This entry determines the pressure at which the volume per atom of ZrPbN2 (P3m1) reaches 19.955 Å³, within 0.100 Å³, using r2SCAN+rVV10 calculations in the unnamed code. Calculations are available only at the following settings: 0, 1.5, 3, 4.5 and 6 GPa.

At 3 GPa, the starting point, the result is 18.593 Å³. It is known that pressure lowers the volume per atom. With the current value too low, the next run uses 1.5 GPa and yields 19.111 Å³. Drawing a straight line through the two latest results puts the target near -0.9 GPa. At 0 GPa, the nearest setting, the result is 19.893 Å³. With that, the result lies within the tolerance, and the search stops after three runs.